We search for the share of Ni replaced by Pd that brings the density of NiGe (Pnma) to 8.5 g/cm³, with a tolerance of 0.1 g/cm³. Each run uses MACE-MPA-0 in MACE 0.3.16. The calculations can be set up for the following settings and no others: 0, 25, 50, 75 and 100 %.

The first run, at 75 %, gives 8.8 g/cm³.

Too high, but a single point does not tell the direction. The second run, at 25 %, gives 8.2 g/cm³.

The last two runs define a line that meets the target near 50 %. Running at 50 %, the nearest setting, gives 8.5 g/cm³.

The target is reached at 50 %, with 8.5 g/cm³. This took three runs.